We ask at which strain along [1-100] under uniaxial stress the mean nearest-neighbour distance of AuSn (NiAs type) reaches 2.901 Å, within 0.001 Å. We answer this with SevenNet-l3i5 calculations in SevenNet. Calculations are available only at 0, +1, +2 and +3 %.

We start at 0 %. This gives 2.904 Å.

The opening run, at an extreme setting, returns too high a value. This leaves settings on one side only. With +1 %, the result is 2.901 Å. The target, 2.901 Å, is thus met within the tolerance. In total the search took two runs.